## The hunt through crystals of space group R3m for a given volume per atom

To find which of 13 crystals of space group R3m reaches a volume per atom of 23.8 Å³, to within 0.5 Å³, the candidates go through PBEsol calculations in the unnamed code one at a time. We already have the mean atomic mass of each crystal, as listed here.

\begin{tabular}{lr}
\hline
candidate & mean atomic mass (u) \\
\hline
Mg2ZnCd2Te5 & 98 \\
GaBP2 & 36 \\
ZnAlAsSe & 62 \\
Al2Ga3SbP4 & 51 \\
InAlN2 & 42 \\
TiZn3NiSiO8 & 33 \\
In2AsN & 80 \\
CdGeAsP & 73 \\
Al4GaSbAs4 & 60 \\
YSc3InN5 & 41 \\
Ti2AlC & 34 \\
GaIn2B2P5 & 48 \\
Ga3In2As5 & 81 \\
\hline
\end{tabular}

Among crystals of space group R3m, a higher mean atomic mass has mostly gone with a larger volume per atom in earlier results, and the search uses this to pick candidates.

We begin with Ti2AlC. Its volume per atom comes out as 13.6 Å³. The result is too low. Aiming higher, we pick a candidate with a higher mean atomic mass, namely ZnAlAsSe with 62 u, and obtain 22.6 Å³. That is too low, so the next candidate should have a higher mean atomic mass: CdGeAsP, at 73 u. It gives 24.1 Å³. That is close enough to the target to end the search, after three runs, with this crystal.